## Tuning the volume per atom of Al2GaSb3 (I-4m2) by strain along [001] under uniaxial stress

Calculations with PBE in CP2K are used to find the strain along [001] under uniaxial stress that gives Al2GaSb3 (I-4m2) a volume per atom of 30.36 Å³, with a tolerance of 0.01 Å³. Runs are available at -1, -0.5, 0, +0.5 and +1 % and at no intermediate or further settings.

The run at 0 % is the first and gives 30.40 Å³. It is known that stretching a crystal usually gives it more volume. With the current value too high, this points to -0.5 % as the next setting. The run gave 30.34 Å³. The target of 30.36 Å³ lies between the results for -0.5 % and 0 %, which are neighbouring settings, but neither result is within the tolerance. The closest is -0.5 %, with 30.34 Å³. A straight line between the two results reaches the target at about -0.33 %.